# Choice of biaxial strain in the (100) plane for a required volume per atom in SrHfAl2O6 (Imm2)

Task: find the biaxial strain in the (100) plane at which the volume per atom of SrHfAl2O6 (Imm2) reaches 10.61 Å³, within 0.02 Å³. Calculations use PBE in VASP. The run grid is fixed at 0, +1, +2 and +3 %. Points between these settings cannot be run.

We begin at +2 % and get 10.90 Å³. It is known that stretching a crystal usually gives it more volume. The value is too high, so +1 % is the next setting. It gives 10.75 Å³.

By a straight line through the last two results, the target lies at about +0.1 %. Closest setting: 0 %. It gives 10.60 Å³. This is within the tolerance. The search ends after three runs.